The question here is which thickness of a film with (11-20) faces gives LiGaSe2 (R3m) a band gap of 0.91 eV, within 0.10 eV, and we settled it with PBEsol calculations in VASP. The crystal structures had been relaxed beforehand with PBE. Calculations are available only at 4.1, 8.1, 12.2 and 16.2 Å, so the answer is limited to these settings.

We started at 4.1 Å, which gives 2.55 eV.

With the first run at an extreme setting giving too high a value, there was only one way to go, and 12.2 Å was run next, giving 0.86 eV.

The result falls within the tolerance, so no further runs are needed. In total the search took two runs.